We search for the biaxial strain in the (001) plane that brings the mean nearest-neighbour distance of PdSeS (Pca2_1) to 2.3252 Å, with a tolerance of 0.0006 Å. Each run uses rVV10 in the unnamed plane-wave code. The choice of settings is limited to -1.5, -0.75, 0, +0.75 and +1.5 %.

At 0 %, the first calculation yields 2.3211 Å. The value so far is too low. Since stretching a crystal usually moves its atoms apart, the next run uses +0.75 %. It gives 2.3252 Å. This falls within the tolerance. The search is complete after two runs.